The aim is to find the biaxial strain in the (0001) plane at which the maximum zone-centre phonon frequency without LO shift of GaInP2 (P3m1) reaches 385.0 cm⁻¹, within 1.0 cm⁻¹. This is determined from MACE-MPA-0+D3(BJ) calculations in MACE. Only the following settings can be computed: -4.5, -3, -1.5 and 0 %.

A first run at 0 % yields 364.5 cm⁻¹. Starting from an extreme setting gave a value that is too low. That leaves settings on one side only, and the next run, with -1.5 %, gives 371.3 cm⁻¹.

The last two runs define a straight line that meets the target at about -4.5 %. Running at the nearest available setting, -4.5 %, gives 384.9 cm⁻¹. This run is within the tolerance. No further settings are tried.